This section shows how to search a set of 9 films that contain aluminium for an electron affinity of 4.4 eV, within 0.1 eV. The electron affinity of each candidate is calculated in turn with optB88-vdW in SIESTA. The crystal structures used here had previously been relaxed with PBE.

The following table gives the band gap for every candidate. These values were obtained in earlier calculations.

```
candidate          crystal structure    film  band gap (eV)
ScAlGaN3(010)                   Imm2   8.8 Å           1.96
Al5Sb2P3(11-20)                  R3m   4.1 Å           1.96
AlGa2SbAs2(11-20)               P3m1   6.3 Å           0.40
AlCuO2(11-20)               P6_3/mmc   4.3 Å           1.43
Al2Ga3P5(11-20)                  R3m   7.8 Å           1.38
AlGaInP3(010)                   Imm2   4.0 Å           1.72
Al2GaP3(010)                      Cc  17.5 Å           1.19
AlGa2As3(010)                   Imm2  18.3 Å           1.04
AlGa2As2N(010)                  Imm2   3.8 Å           0.85
```

For films that contain aluminium, earlier results suggest a simple rule: where the band gap is larger, the electron affinity is mostly smaller. We let this rule guide the search.

The first candidate is Al2Ga3P5(11-20), with a calculated electron affinity of 4.2 eV. This is too low, so we next choose a crystal with a smaller band gap: Al2GaP3(010), whose band gap is 1.19 eV. It gives 4.4 eV. This crystal meets the target within the tolerance, which concludes the search.